The goal is to find the biaxial strain in the (010) plane at which the density for La2AlGa3Ni2 (Amm2) comes to 6.771 g/cm³, within 0.030 g/cm³. I ran r2SCAN+rVV10 calculations in VASP 6.6.1 at several settings. For reference, the setup only allows runs at -3, -1.5, 0, +1.5 and +3 %.

The first run, at 0 %, gives 6.639 g/cm³. The current value is too low, and stretching a crystal usually lowers its density. That makes -3 % the sensible next step. It gave 6.942 g/cm³.

A straight line through the last two runs hits the target at about -1.3 %. The nearest setting available is -1.5 %, which gives 6.787 g/cm³. This one is inside the tolerance, which ends the search.